The task is to find the share of S replaced by Se at which the formation energy of TaCu3S4 (P-43m) reaches -0.5993 eV/atom, within 0.0070 eV/atom. This is determined by calculations with r2SCAN in VASP. Settings other than 0, 25, 50, 75 and 100 % cannot be run.

The search starts at 25 %, with a result of -0.7039 eV/atom. The result falls short of the target. A second run at 75 %, needed to establish the direction, yields -0.6384 eV/atom. Direction correct, step insufficient. The next run at 100 % gives -0.6036 eV/atom. The result is within the tolerance, so no further runs are needed. Total: three runs.